## A crystal with a chosen formation energy among crystals that contain tungsten

There are 17 crystals that contain tungsten to choose from. We want one with a formation energy of −0.635 eV/atom, give or take 0.030 eV/atom. We calculate one candidate at a time with PET-OMat-S in UPET 0.3.1. Below is the mean nearest-neighbour distance of each candidate. These numbers are from earlier calculations.

```
candidate         mean nearest-neighbour distance (Å)
TiW2CN2 (Amm2)                                   2.17
Zr2NbWC4 (C2/m)                                  2.25
NiWP2 (P-3m1)                                    2.35
W2SiC (R-3m)                                     2.27
TiRu2W (P4/mmm)                                  2.65
Ru2W3Si10 (C2/m)                                 2.53
In2FeCu4W (R-3m)                                 2.65
Nb3W5 (R32)                                      2.65
WB (Cmcm)                                        2.10
TaWMo3 (Cm)                                      2.74
HfWN2 (P3m1)                                     2.02
TaAlW (P-6m2)                                    2.70
NbW4 (I4/mmm)                                    2.76
TaWMo2Si8 (Cmm2)                                 2.63
Ta2WN3 (P-6)                                     2.08
ZrHfW2Si4 (Pm)                                   2.55
AlNiRuW (F-43m)                                  2.60
```

The choice was guided by earlier results for crystals that contain tungsten. In that group, those with a larger mean nearest-neighbour distance mostly have a higher formation energy. First we calculate ZrHfW2Si4. It gives −0.391 eV/atom. Since the result is too high, we look for a smaller mean nearest-neighbour distance. W2SiC has 2.27 Å. Its result is 0.104 eV/atom. The result for W2SiC moved away from the target. This goes against the rule of thumb. So mean nearest-neighbour distance is not all that counts. We continue the search. Since the result is too high, we look for a smaller mean nearest-neighbour distance. HfWN2 has 2.02 Å. Its result is −0.620 eV/atom. That matches the target of −0.635 eV/atom within the tolerance. The search ends with this crystal.